At which share of Cd replaced by Zn does the lattice parameter b of CdSnO2 (Cm) come to 5.51 Å, within 0.01 Å? Calculations with PBEsol in VASP 6.6.1 answer this. Only the settings 0, 33.3, 66.7 and 100 % are available for this search.

A first run at 66.7 % returns 5.44 Å. That falls short of the target. To learn which way to go, a second run at 100 % follows and returns 5.37 Å. A linear estimate from the last two runs puts the target near 33 %. The run at 33.3 %, the closest setting available, gives 5.51 Å. This result is close enough to 5.51 Å, and the search ends after three runs.